## Finding a crystal with a given minimum direct gap among crystals of space group C2/m

Below, 10 crystals of space group C2/m are examined one at a time until one has a minimum direct gap within 0.10 eV of 4.03 eV. Each minimum direct gap is calculated with PBE in FLEUR MaX-R8.1. The structures used here are not relaxed with the same method. They were relaxed earlier with PBEsol. For all candidates the mean atomic mass is already known. It is listed here.

| candidate | mean atomic mass (u) |
|---|---|
| Mg2ZnCdS4 | 44 |
| Mg2ZnCdO4 | 36 |
| Mg3ZnF8 | 24 |
| Ba4P2ClF | 83 |
| Mg3HgF8 | 35 |
| SiGe3O8 | 31 |
| Mg2ZnCdSe4 | 68 |
| YGaInN3 | 53 |
| HfTi3O8 | 38 |
| Pb5TeSe4 | 148 |

Earlier results for crystals of space group C2/m show that those with a higher mean atomic mass mostly have a smaller minimum direct gap. This guides the choice of the next candidate.

The search begins with Ba4P2ClF, and the result is 1.10 eV. The value lies below the target. The next candidate, Mg3ZnF8, has a lower mean atomic mass of 24 u and yields 5.85 eV. A straight line through the two latest results meets the target at a mean atomic mass of about 47 u, so the next candidate is Mg2ZnCdS4, at 44 u. It yields 1.34 eV. A linear estimate from the last two results points to a mean atomic mass of about 32 u. The closest candidate left is SiGe3O8, at 31 u. It gives 2.35 eV. The search ends here without a match. Judging by the results so far and the rule that guided the search, the crystal we are looking for should have a mean atomic mass between 24 u and 31 u, but none of the candidates not yet computed falls in that range. The closest result came from SiGe3O8, at 2.35 eV.